Calculations with PBE in VASP determine the thickness of a film with (111) faces at which In2Pt (antifluorite) has a density of states near the Fermi level of 0.422 states/eV per atom, to within 0.010 states/eV per atom. Runs are available only at 3.7, 7.5, 11.2 and 14.9 Å.

The search begins at 7.5 Å, with a result of 0.586 states/eV per atom. The result exceeds the target, but one point does not fix the direction. Second run at 14.9 Å: 0.421 states/eV per atom. This is within tolerance. The search ends.